Calculations at the LDA level with Elk 10.4.9 were used to find the biaxial strain in the (0001) plane for which the minimum direct gap of WS2 (P6_3/mmc) equals 1.393 eV to within 0.020 eV. The crystal structures had been relaxed beforehand with PBE+D3(BJ). No runs are possible at settings other than 0, +1.2, +2.4 and +3.6 %.

The first calculation, performed at 0 %, yielded 1.812 eV. The first run sat at the edge of the available settings and exceeded the target. The search therefore moved inward to +1.2 %, where the result was 1.655 eV. A linear estimate from the previous two runs suggests +3.2 %. Accordingly, +3.6 % was chosen as the nearest available setting, yielding 1.390 eV. With this value, the target is reproduced within the tolerance, and the search was terminated.

The table below gives all of the preceding runs, arranged in the order of their execution.

```
strain (%)	minimum direct gap (eV)
0	1.812
1.2	1.655
3.6	1.390
```